### Biaxial strain in the (001) plane needed to reach a target volume per atom in Ni5Pt2IrSi8 (Pm)

The task is to find the biaxial strain in the (001) plane at which Ni5Pt2IrSi8 (Pm) has a volume per atom of 13.26 Å³, to within 0.04 Å³. The calculations use PET-MAD-S 1.6 in UPET. The runs were limited to -2.4, -1.2, 0, +1.2 and +2.4 %, and any answer has to be chosen from among these settings.

The search starts at 0 %, and the value there is 13.03 Å³. The value so far is too low. Since stretching a crystal usually gives it more volume, the next setting to try is +1.2 %, which gives 13.25 Å³. Since this lies within the tolerance, the search is finished.